# Screening crystals that contain sulfur by their Fermi velocity

Our goal is a Fermi velocity of 3.03 ×10⁵ m/s, within 0.10 ×10⁵ m/s, and the candidates are 10 crystals that contain sulfur. Each is calculated separately with RPBE using GPAW 26.7.0. The structures used here were not relaxed with the same method but had been relaxed beforehand with PBEsol. For each candidate, the mean atomic mass is known in advance, as shown in the following table.

| candidate | structure | mean atomic mass (u) |
|---|---|---|
| NiSnS2 | P-3m1 | 60 |
| AuSbS2 | R-3m | 96 |
| CoNiS2 | P-3m1 | 45 |
| NiPtS2 | P-3m1 | 79 |
| NiPbS2 | P-3m1 | 83 |
| CuSbS2 | R-3m | 62 |
| AuBiS2 | P3m1 | 118 |
| VCuSeS | Pmm2 | 56 |
| MnCoS | half-Heusler | 49 |
| NiGeS2 | P-3m1 | 49 |

In earlier results for crystals that contain sulfur, a higher mean atomic mass has mostly been accompanied by a higher Fermi velocity. We use this trend to decide which of the candidates to examine.

Our first calculation is for NiPbS2, and it returns a Fermi velocity of 4.44 ×10⁵ m/s. Since the value lies above the target, we turn to a crystal with a lower mean atomic mass, namely NiSnS2 with 60 u, and obtain 4.94 ×10⁵ m/s. With NiSnS2, the value moved away from the target rather than toward it. This shows that the mean atomic mass is not the only factor, and the search goes on. Because the last value is too high, the next candidate should have a lower mean atomic mass. CoNiS2, at 45 u, is chosen and yields 3.07 ×10⁵ m/s. CoNiS2 meets the target with 3.07 ×10⁵ m/s, after three runs in all.